Density of KBr (CsCl type) as a function of pressure

Aim: find the pressure at which KBr (CsCl type) has a density of 4.01 g/cm³, within 0.05 g/cm³. Method: PET-MAD-S 1.6, run in UPET. Calculations are limited to 0, 2, 4 and 8 GPa.

A first run is made at 2 GPa. It gives 3.44 g/cm³. The value so far is too low. Since pressure raises the density, the next setting is 4 GPa, on the side this points to. It gives 3.67 g/cm³. On a linear estimate the target lies at about 7.0 GPa. The nearest setting that can be used is 8 GPa. It gives 4.04 g/cm³. That meets the target of 4.01 g/cm³ within the tolerance, so no further runs are needed.